Let us find the pressure at which CeRuPO (P4/nmm) reaches a change in volume per atom of −3.60 %, to within 0.40 %. We try settings one at a time, calculating each with GPAW 26.7.0 at the PBEsol level. For this exercise, a calculation can be done at 5, 10, 15 and 20 GPa, but not in between or beyond these values.

We start at 20 GPa. The result is −11.13 %.

We began at one end of the range and got a value below the target. The search can only continue in one direction now. Trying 15 GPa gives −8.99 %.

Using a linear estimate through the last two points gives about 2.4 GPa. The nearest setting is 5 GPa, and there the value is −3.59 %.

This is within the tolerance, so the search ends here.